### Screening of crystals of space group Pmm2 for a target minimum direct gap

The aim was to identify, among 13 crystals of space group Pmm2, a crystal whose minimum direct gap equals 2.5 eV to within 0.1 eV. Calculations at the PBEsol level were run with VASP for one candidate at a time. The formation energy of each candidate is known from earlier calculations and is listed below.

| candidate | formation energy (eV/atom) |
|---|---|
| CsGeI2Br | -1.10 |
| KYSO | -2.10 |
| CsLuHf2O6 | -3.28 |
| Mg3HgSe2S2 | -1.02 |
| Ba2TiPbO6 | -2.51 |
| TaNbS5 | -0.66 |
| AuSn2AsO6 | -1.03 |
| Cd6Te2SeS3 | -0.50 |
| Ba2ScNbO6 | -3.18 |
| AlGa5As6 | -0.33 |
| Al2In2AsP3 | -0.36 |
| Al5InSb2As4 | -0.27 |
| Si7Ge5 | 0.02 |

For crystals of space group Pmm2, it was found earlier that the minimum direct gap is mostly smaller where the formation energy is higher. This trend is used in selecting candidates. The calculations began with Ba2TiPbO6, whose minimum direct gap came out as 0.9 eV. A result below the target was obtained, so CsLuHf2O6 was selected, having a lower formation energy of -3.28 eV/atom. The calculation gave 4.2 eV. A linear estimate from the last two results placed the target at a formation energy of about -2.88 eV/atom. The nearest candidate left was Ba2ScNbO6 (-3.18 eV/atom), which gave 1.2 eV. The search was stopped after three runs. As follows from the results collected and the rule applied, the wanted crystal should have a formation energy between -3.28 eV/atom and -3.18 eV/atom. No candidate in this interval remains to be tried. Of the values obtained, 1.2 eV for Ba2ScNbO6 came closest to 2.5 eV.